The aim of this search is an effective hole mass of 1.563 mₑ within 0.050 mₑ among 13 crystals that contain bismuth. The effective hole mass of each candidate was calculated individually with PBE+D3(BJ) in VASP 6.6.1. The table below gives the band gap of every candidate, taken from earlier calculations.

| candidate | band gap (eV) |
|---|---|
| Bi4Sb4Te6SeS5 (Pm) | 0.365 |
| Bi4Sb4Te6Se3S3 (Pm) | 0.307 |
| Bi2Se2ICl (Pmn2_1) | 1.407 |
| Bi4TeSeS4 (Cm) | 0.434 |
| BiSb3Br4O4 (I4mm) | 1.564 |
| Li2Bi2SO3 (Imm2) | 1.421 |
| ScBi2SbSe6 (R3m) | 0.429 |
| Bi2Sb6Te6SeS5 (Pm) | 0.536 |
| LaBiO3 (Pmm2) | 1.258 |
| Bi2Sb2Te2Se3S (R3m) | 0.475 |
| BiSBr (Pnma) | 1.902 |
| Zn3Bi2S2Cl8 (C2/m) | 2.687 |
| BiSbTeSeS (R3m) | 0.732 |

Earlier results for crystals that contain bismuth show that those with a larger band gap mostly have a larger effective hole mass. I used this to guide the choice of the next candidate.

The first candidate is BiSb3Br4O4, whose effective hole mass comes out as 0.897 mₑ. Because this is too low, I picked BiSBr next, with a larger band gap (1.902 eV). The calculation yields 0.910 mₑ. The value is below the target. Moving to a larger band gap, I calculated Zn3Bi2S2Cl8, whose band gap is 2.687 eV, and found 1.548 mₑ. The search therefore ends here, with this crystal as the one sought.